Locating the biaxial strain in the (001) plane at which Hf3TiSi8 (C222) attains a prescribed volume per atom

We ask what biaxial strain in the (001) plane brings the volume per atom of Hf3TiSi8 (C222) to 16.000 Å³, allowing a deviation of 0.040 Å³. The answer is sought through calculations with PET-MAD-S 1.6 in UPET 0.3.1. Runs are possible at no settings other than 0, +1, +2 and +3 %, so the question can be answered only to within the spacing of this set.

A first calculation at 0 % yields 15.524 Å³.

It is known that stretching a crystal usually gives it more volume. With the current value too low, this fixes the side on which the search must continue, and the run with +2 % returned 16.003 Å³. This lies within the tolerance, and the search ends here.